The aim is to find which of 10 crystals of space group R3 has an elastic constant C13 of 84.9 GPa within 3.0 GPa. Calculations with PET-OMat-S+D3(BJ) in UPET 0.3.1 treat the candidates one after the other.

The following table collects the volume per atom of each candidate as obtained in earlier calculations.

```
candidate  volume per atom (Å³)
AlGa4InN6                  11.9
Li2ZrWO6                   10.8
Sn3Se4S2                   24.7
SnPbBr6                    34.1
SnPbI6                     40.9
SnPbCl6                    29.4
TiPbBr6                    32.0
Ge3Sn3N8                   13.2
BiSbI6                     41.2
ScGaCl6                    24.5
```

The choice of candidates follows a trend seen in earlier results for crystals of space group R3. In these, a larger volume per atom usually comes with a lower elastic constant C13.

TiPbBr6 comes first, with a calculated elastic constant C13 of 5.7 GPa. A smaller volume per atom should raise the result, so we calculate Li2ZrWO6, with 10.8 Å³, and find 84.6 GPa. With this result inside the tolerance, the search identifies this crystal and concludes after two runs.